Calculations with GFN1-xTB in tblite 0.8.0 were used to find the pressure at which Al4SbAsP2 (Pmm2) attains a lattice parameter b of 7.759 Å, within 0.010 Å. Runs are restricted to the settings 0, 2, 4 and 8 GPa.

Initially, a value of 7.978 Å was obtained at 0 GPa. The result up to this point was too high. This, together with the fact that pressure usually shortens the lattice parameters, led to 4 GPa being calculated next, and 7.844 Å was obtained. By a linear estimate, the target is reached at about 6.5 GPa. The run at the nearest setting, 8 GPa, yielded 7.752 Å. As this falls within the tolerance, no further settings were examined.